**Selection of a crystal with a target net spin moment per atom from crystals of three elements**

This section describes a search among 10 crystals of three elements for a net spin moment per atom of 0.29 μB, with a tolerance of 0.06 μB. Calculations are performed with optB88-vdW in VASP, one candidate at a time. These calculations were performed on structures that had already been relaxed at the PBE level. For each candidate, the density of states near the Fermi level obtained in earlier calculations is shown below.

```
candidate	DOS within 0.2 eV of the Fermi level (states/eV per atom)
FeNiCl4 (Cmmm)	0.77
VSnH3 (Cmcm)	0.38
CoNi2Pd (F-43m)	1.35
Co2SiGe (P2_1/m)	0.61
MnAl4Ag (I4/mmm)	0.42
Co3AgW2 (R-3m)	1.60
CoNi2Ru (F-43m)	1.58
Fe2NiPt (P2/m)	0.91
FeNi6Pt (P4/mmm)	1.29
MnFe2Co (Imm2)	1.05
```

For crystals of three elements, it is known from earlier results that a higher density of states near the Fermi level is mostly accompanied by a larger net spin moment per atom. This trend is used to select the next candidate. The calculation of Fe2NiPt is carried out first and gives 1.58 μB. The last result exceeds the target. A candidate with a lower density of states near the Fermi level is therefore calculated: VSnH3 (0.38 states/eV per atom), which yields 0.30 μB. This crystal is therefore accepted as the one looked for, and the search is concluded.